I want to find the strain along [0001] under uniaxial stress at which CdTe (P3_121) has a minimum direct gap of 1.00 eV, within 0.01 eV. For this I use HSE06 in VASP. Before these calculations, the structures had been relaxed with another method, namely PBEsol. My calculations are limited to the following settings: -1.5, -1, -0.5 and 0 %.

At -0.5 % I obtain 1.04 eV. The value is too high. With only one run I cannot yet tell in which direction to move, so I make a second run at 0 %, which gives 1.09 eV. A linear estimate based on the last two runs points to about -0.90 %. At -1 %, the nearest available setting, the result is 1.00 eV. The result lies within the tolerance of the target, so I am done after three runs.